### MgCl2 (R-3m): setting the lattice parameter a by means of pressure

The aim is to find the pressure at which the lattice parameter a of MgCl2 (R-3m) reaches 3.61 Å, within 0.01 Å. This is determined by calculations with MACE-MPA-0+D3(BJ) in MACE. Runs can be carried out at 0, 1, 2 and 4 GPa only.

A first calculation is carried out at 0 GPa. It gives 3.63 Å. The present value is too high. As pressure usually shortens the lattice parameters, the appropriate next setting is 2 GPa. The calculation at this setting gives 3.59 Å. A linear estimate based on the last two results places the target near 1.0 GPa. The run is made at the closest available setting, 1 GPa, and yields 3.61 Å. This value agrees with the target of 3.61 Å within the tolerance, so no further run is required.